**Which biaxial strain in the (001) plane gives CdSe2 (Pa-3) the wanted volume per atom**

The task is to find the biaxial strain in the (001) plane that brings the volume per atom of CdSe2 (Pa-3) to 24.30 Å³ within 0.03 Å³. I use PBEsol in VASP 6.6.1 for each run. I can only carry out calculations at -1, 0, +1 and +2 % and at no other setting.

At 0 % I obtain 24.09 Å³. With the value too low, I use the fact that stretching a crystal usually gives it more volume and pick +1 % next. This gives 24.30 Å³. This satisfies the tolerance, so no further run is needed.